A target minimum direct gap among crystals of four elements

To find a crystal with a minimum direct gap of 1.78 eV, within 0.07 eV, among 10 crystals of four elements, we calculate the minimum direct gap of the candidates one by one, with HLE17 in VASP. Before these calculations, the structures had been relaxed with a different method, r2SCAN. The following table shows the mean atomic mass, which is known for every candidate.

| candidate | structure | mean atomic mass (u) |
|---|---|---|
| Al3GaInAs5 | R3m | 64.01 |
| Ti2SiGeO8 | I-4m2 | 27.04 |
| SiGeSn2O8 | I-4m2 | 38.84 |
| YSc2In2N5 | R-3m | 47.85 |
| Mg2GaCuSe4 | I-42m | 62.22 |
| Ba2TiPbO6 | Fm-3m | 62.57 |
| Li2GaInS4 | I-4 | 40.83 |
| ZnGaAgSe3 | Cm | 79.98 |
| AgAu3Bi4O8 | Imm2 | 103.92 |
| Ba2ZrTiO6 | Fm-3m | 50.97 |

In earlier results for crystals of four elements, the mean atomic mass and the minimum direct gap mostly move in opposite directions: a higher mean atomic mass tends to come with a smaller minimum direct gap. This informs which candidate we take.

The first candidate is Ba2ZrTiO6, and its minimum direct gap comes out as 2.51 eV. We are above the target, so we move to a higher mean atomic mass and take Al3GaInAs5 (64.01 u). The result is 0.74 eV. A straight line through the last two results puts the target at a mean atomic mass of about 56.35 u. Of the remaining candidates, Mg2GaCuSe4 comes nearest (62.22 u), and it gives 1.82 eV. This is the crystal we were looking for, and the search ends here.